This search aims to identify, among 13 crystals of space group P-4m2, one whose transverse speed of sound equals 3.647 km/s within 0.080 km/s. The transverse speed of sound of each candidate is computed individually with PBE in VASP 6.6.1.

Values of mean atomic mass, already available for each candidate, are as follows.

```
candidate,mean atomic mass (u)
Ga2AsP,61.3
Si3Sn,50.7
ZnHgTeS,106.4
In2SbP,95.6
Al2SbP,51.7
SiGe2Sn,73.0
AlBAs2,46.9
Cu3Ag3N2,67.8
Ga3AlAs4,67.0
GaBAs2,57.6
Ga2SbP,73.0
Al2PN,24.7
Al2GaInSb4,90.7
```

Among crystals of space group P-4m2, earlier results indicate that a higher mean atomic mass mostly goes with a lower transverse speed of sound. The search uses this as a guide.

The first candidate is ZnHgTeS, with a calculated transverse speed of sound of 1.492 km/s. To bring the result up, a candidate with a lower mean atomic mass is needed. The next calculation is for Al2SbP, with a mean atomic mass of 51.7 u, and gives 3.260 km/s. From the last two results, a straight line gives a mean atomic mass of about 39.7 u as the estimate for the target. The candidate closest to it among those remaining is AlBAs2 (46.9 u), for which the calculation gives 3.818 km/s. To bring the result down, a candidate with a higher mean atomic mass is needed. The next calculation is for Si3Sn, with a mean atomic mass of 50.7 u, and gives 3.647 km/s. The result matches the target of 3.647 km/s within the tolerance, so this crystal is the one sought, found after four runs.